The question addressed by these MACE-MPA-0 calculations in MACE 0.3.16 is at which pressure the lattice parameter c of Al4Ni5Cu3 (P3m1) equals 9.8218 Å, within a tolerance of 0.0200 Å. Only the settings 0, 5, 10, 15 and 20 GPa were available for the runs.

The search begins at 0 GPa, with a result of 10.0556 Å. At this point the result is too high. It is known that pressure usually shortens the lattice parameters. This points the search toward 5 GPa, where the value is 9.9515 Å. A linear estimate from the last two results places the target near 11.2 GPa, so the next run is at 10 GPa, the closest available setting. It yields 9.8621 Å. The last step went in the right direction but not far enough, so the next run is at 15 GPa, further on. It gives 9.7837 Å. Both neighbouring settings, 10 GPa and 15 GPa, miss the tolerance, although the target of 9.8218 Å lies between their results. The search therefore reports 15 GPa as the closest, with 9.7837 Å. Interpolating linearly between the two results gives an estimate of about 12.6 GPa.